For ZnSnO2 (Imma), which pressure gives a minimum direct gap of 1.626 eV? Within 0.060 eV is close enough. Calculations with r2SCAN in VASP 6.6.1 will tell. Calculations can be run at 0, 2, 4 and 6 GPa, and at no other setting.

Run one, at 0 GPa, returns 2.177 eV.

Starting at an extreme setting gave a value that was too high. Only one direction is now open. The next run uses 2 GPa and returns 2.062 eV.

We have not gone far enough. The next run is at 4 GPa, a step further on. It returns 1.739 eV.

The change was in the right direction but too small. At 6 GPa, further along, we get 1.442 eV.

No setting meets the target. The settings 4 GPa and 6 GPa are neighbours, and 1.626 eV falls between their results. Both miss the tolerance. The nearer is 4 GPa, with 1.739 eV. Linear interpolation puts the target at roughly 4.8 GPa.